## A screen of crystals that contain nitrogen by density

Calculations with MACE-MPA-0, run in MACE 0.3.16, are made one candidate at a time to find which of 10 crystals that contain nitrogen reaches a density of 8.773 g/cm³, within 0.200 g/cm³.

For every candidate, the mean atomic mass is known in advance and given below.

| candidate | mean atomic mass (u) |
|---|---|
| Ta8C3N5 (Pmm2) | 97.1 |
| Nb2CN (R-3m) | 53.0 |
| Mn3SnN (P-4m2) | 59.5 |
| TiNbN2 (Pmm2) | 42.2 |
| HfTi4Nb2N7 (R3m) | 46.7 |
| Zr3HfN4 (I4/mmm) | 63.5 |
| CeNO4 (Cmcm) | 36.4 |
| Y3Sc4InN8 (Pm) | 42.1 |
| Hf2V2N3 (R3m) | 71.6 |
| ZrCrN2 (P4/mmm) | 42.8 |

Earlier results for crystals that contain nitrogen show that those with a higher mean atomic mass mostly have a higher density. This guides the choice of candidates.

1. The search begins with Y3Sc4InN8. Its density is 5.400 g/cm³.
2. The result lies below the target. The next candidate therefore has a higher mean atomic mass: Mn3SnN, at 59.5 u, which gives 7.921 g/cm³.
3. A linear estimate based on the last two results points to a mean atomic mass of about 65.4 u, and Zr3HfN4, the nearest remaining candidate at 63.5 u, yields 8.723 g/cm³.

This crystal meets the target within the tolerance, which ends the search after three runs.